# On the biaxial strain in the (11-20) plane required for a given volume per atom of Li2TaNbO6 (R3)

The question considered here is which biaxial strain in the (11-20) plane gives Li2TaNbO6 (R3) a volume per atom of 11.104 Å³, to within 0.010 Å³. It is answered with CHGNet 0.3.0 calculations carried out in the chgnet package. The set of settings at which calculations were possible is limited to 0, +0.5, +1 and +1.5 %.

A first run is made at 0 %, giving 11.037 Å³.

The search has so far produced a value that is too low. As stretching a crystal usually gives it more volume, the next run is made at +1 %, which returns 11.177 Å³.

A straight line through the last two results reaches the target at about +0.48 %. The nearest available setting is +0.5 %, which gives 11.107 Å³.

The result is therefore within the tolerance, and the search concludes.